The question was at which biaxial strain in the (001) plane the volume per atom of AlCl3 (C2/m) would reach 23.458 Å³, within 0.040 Å³. Calculations with MACE-MPA-0+D3(BJ) in MACE were used to answer it. No settings other than -0.75, 0, +0.75 and +1.5 % could be used for the runs.

Starting at +0.75 %, the calculation gave 23.180 Å³. The current result was too low. As stretching a crystal usually gives it more volume, the setting was moved to +1.5 %, where the value came out at 23.435 Å³. The result was therefore close enough to the target of 23.458 Å³, and no further runs were made.